# Maximum zone-centre phonon frequency without LO shift of crystals of space group C2/m and selection of a candidate

A crystal with a maximum zone-centre phonon frequency without LO shift of 705.9 cm⁻¹, within a tolerance of 20.0 cm⁻¹, is sought among 15 crystals of space group C2/m. Calculations are performed one crystal at a time, with PET-OMAD-S in UPET.

Values of volume per atom from earlier calculations are given for all candidates in the following table.

\begin{tabular}{lr}
\hline
candidate & volume per atom (Å³) \\
\hline
W3Mo2Si10 & 13.33 \\
Sc4GaInN6 & 11.13 \\
Sc3Al2N5 & 10.08 \\
Hf2W5N7 & 10.48 \\
Ag2Mo3 & 15.65 \\
HfMoN2 & 10.79 \\
GeSn4PbSe6 & 25.85 \\
Sc6As2S & 19.72 \\
Ge5Sn2S7 & 20.46 \\
YSc4N5 & 11.79 \\
Ti3Mo4 & 15.43 \\
Zr2V2ReW & 16.81 \\
Ta2WC3 & 10.71 \\
ZrNb7N8 & 10.67 \\
NbReSi4 & 13.55 \\
\hline
\end{tabular}

In earlier results for crystals of space group C2/m, the volume per atom and the maximum zone-centre phonon frequency without LO shift mostly move in opposite directions: a larger volume per atom goes with a lower maximum zone-centre phonon frequency without LO shift. This trend is used in selecting the next candidate. The search begins with Hf2W5N7, giving 667.3 cm⁻¹. To bring the value up, the next pick had a smaller volume per atom. It was Sc3Al2N5, whose volume per atom was 10.08 Å³, and the result was 724.6 cm⁻¹. With this result inside the tolerance, the search among the crystals was concluded after two runs.